# Searching crystals that contain zinc for a chosen band gap

The aim was to find, among 10 crystals that contain zinc, one whose band gap is 1.3 eV to within 0.1 eV, calculating candidates one after another with WC in GPAW 26.7.0. Before the calculations, the structures were relaxed with a different method, PBEsol. We already had the mean atomic mass of each candidate, listed here.

```
candidate,mean atomic mass (u)
Mg2ZnHg2Te5 (Cm),115.32
Zn5HgS6 (Pm),59.99
Zn2CuAuGe2 (R3m),89.42
ZnGeO3 (R-3),37.20
Zn2AsI (R-3m),83.15
SrZn2P2 (P-3m1),56.07
ZnGeN2 (Pna2_1),41.51
Zn5PbTe5Se (P3m1),104.26
Sc2ZnSnN4 (Pm),41.25
Mg3ZnF8 (Immm),24.19
```

Since crystals that contain zinc with a higher mean atomic mass have mostly shown a smaller band gap in earlier results, the candidates are chosen with this in mind.

A first calculation for Zn5PbTe5Se yields a band gap of 0.2 eV. Too low, so a lower mean atomic mass was needed next. Zn2AsI, with a mean atomic mass of 83.15 u, yields 0.0 eV. With Zn2AsI the value moved the wrong way, so the mean atomic mass is not the only factor at work, and we carried on with the remaining candidates. Since the result is too low, we chose Zn5HgS6, whose mean atomic mass is lower at 59.99 u, and obtained 1.3 eV. This lies within the tolerance around the target of 1.3 eV, so this crystal is the one sought, found after three runs.